We want to find the thickness of a film with (110) faces at which AlCu (P4/mmm) has a work function of 4.34 eV, to within 0.01 eV, using PBE calculations in SIESTA 5.4.2. Calculations are available only at the following settings: 4.1, 6.2, 8.2 and 10.3 Å.

At 6.2 Å, the first run gives 4.25 eV. Being below the target, this result calls for a second run to find the trend. At 8.2 Å we obtain 4.28 eV. Continuing in the same direction to 10.3 Å gives 4.34 eV, as the previous step had not gone far enough. Since this agrees with 4.34 eV within the tolerance, the search is complete after three runs.